### Search over biaxial strain in the (0001) plane for a chosen density of MgZn4O5 (R3m)

The target is a density of 5.307 g/cm³ for MgZn4O5 (R3m), with a tolerance of 0.007 g/cm³. The setting varied is the biaxial strain in the (0001) plane. Each run uses rigid-ion Morse in LAMMPS 22 Jul 2025. Calculations are available only at -2.25, -1.5, -0.75 and 0 %.

A first calculation at 0 % yields 5.173 g/cm³. A result that is too low calls for a change of setting. The change is chosen because stretching a crystal usually lowers its density. -1.5 % is taken next. It yields 5.264 g/cm³.

A linear estimate from the last two runs puts the target near -2.21 %. The closest setting that can be used is -2.25 %. The run there gives 5.311 g/cm³. The target of 5.307 g/cm³ is met at -2.25 %, with 5.311 g/cm³. In total, three runs were needed.